# Matching a target volume per atom within a set of crystals of space group P4/mmm

Which of 10 crystals of space group P4/mmm has a volume per atom of 11.8 Å³, within 0.6 Å³? To find out, we calculate the volume per atom for one candidate after another with MACE-MPA-0 in MACE 0.3.16.

Each candidate's mean atomic mass is known in advance, as shown in the following table.

```
candidate  mean atomic mass (u)
ZrGe2SnO6                  45.1
SnPb3S4                   108.6
InPt5P                    160.2
AlCu2Ru                    63.8
Mg5HgO6                    34.8
NaTi2BiO6                  42.4
Y8Te3SO8                   62.7
GeSn3Se4                   93.1
TiAlBi2O6                  58.9
Ca2TiSiO6                  25.2
```

For crystals of space group P4/mmm, earlier results suggest that the mean atomic mass and the volume per atom mostly rise together, so those with a higher mean atomic mass tend to have a larger volume per atom. This guides the choice.

1. For SnPb3S4, the first candidate, the calculation yields 26.7 Å³.
2. Because the result is too high, we choose Ca2TiSiO6 next, whose mean atomic mass of 25.2 u is lower. Its value is 10.5 Å³.
3. The linear estimate from the last two results is a mean atomic mass of about 31.9 u, so we take Mg5HgO6, whose mean atomic mass of 34.8 u is nearest among those left. It gives 10.9 Å³.
4. Fitting a straight line through the two most recent results gives a mean atomic mass of about 56.4 u, and the nearest remaining candidate, TiAlBi2O6 at 58.9 u, yields 11.8 Å³.

With 11.8 Å³, TiAlBi2O6 meets the target of 11.8 Å³, and the search ends after four runs.